The strain along [010] under uniaxial stress giving a uniaxial stress of 0.7 GPa ± 0.1 GPa for SnS (Cmcm) is sought. Runs are made with r2SCAN+rVV10 in VASP 6.6.1. Runs are possible only at the following settings: -1.6, -0.8, +0.8 and +1.6 %.

The first run is made at -0.8 %. Result: -0.4 GPa.

Result so far: too low. It is known that more stretching needs more tensile stress. Accordingly, +1.6 % was run next and gave 0.7 GPa.

The result lies within the tolerance of the target, so the search was ended after two runs.